Finding the right share of Y replaced by Lu for the maximum zone-centre vibration frequency of Y2O3 (P-3m1)

Our aim was to tune the share of Y replaced by Lu until the maximum zone-centre vibration frequency of Y2O3 (P-3m1) came within 1 cm⁻¹ of 627 cm⁻¹. All runs were done in the unnamed code with r2SCAN. Our choice was restricted to the settings we could actually run, which were 0, 25, 50, 75 and 100 %.

At 25 %, the result is 609 cm⁻¹.

This is too low, and one run cannot tell us which way to go, so we tried 75 % next. It gives 621 cm⁻¹.

From a straight line through the last two runs we expect the target at about 100 %. The nearest setting is 100 %, giving 627 cm⁻¹.

This meets the target of 627 cm⁻¹ within the tolerance, which ends the search.